## Which biaxial strain in the (0001) plane gives Hf2Se3S (P-3m1) the wanted volume per atom

This search looks for the biaxial strain in the (0001) plane at which the volume per atom of Hf2Se3S (P-3m1) comes to 23.1 Å³, within 0.1 Å³, using PBE+D3(BJ) in GPAW. For this question, the workflow performs runs at -2, -1, 0, +1 and +2 % and at no intermediate setting.

The first run, at 0 %, gives 23.5 Å³. The current result is too high, and stretching a crystal usually gives it more volume. The next run therefore uses −1 % and yields 23.1 Å³. The target of 23.1 Å³ is met within the tolerance, so no further run is needed.